To find the strain along [0001] under uniaxial stress at which Hg2TeS (P3m1) has a mean nearest-neighbour distance of 2.6077 Å, within 0.0008 Å, a series of Stillinger-Weber calculations was run in LAMMPS 22 Jul 2025. Runs can be performed at -2, -1, 0, +1 and +2 %, and at no settings in between.

The search begins at -2 %, with a result of 2.5950 Å. At this point the result is too low. It is known that stretching a crystal usually moves its atoms apart. This points the search toward -1 %, where the value is 2.5987 Å. A linear estimate from the last two results places the target near +1.4 %, so the next run is at +1 %, the closest available setting. It yields 2.6072 Å. The result lies within the tolerance, and the search is complete after three runs.